Using PET-OMat-S in UPET, we look for the biaxial strain in the (001) plane that brings the density of Fe2Pd3Pt3 (P4mm) to 14.260 g/cm³, with a tolerance of 0.010 g/cm³. The available settings are limited to 0, +0.8, +1.6 and +2.4 %.

The first run, at +0.8 %, gives 14.185 g/cm³. Our current value is too low, and stretching a crystal usually lowers its density. The search therefore moves to 0 %, which gives 14.267 g/cm³. The result falls within the tolerance, so the search is finished after two runs.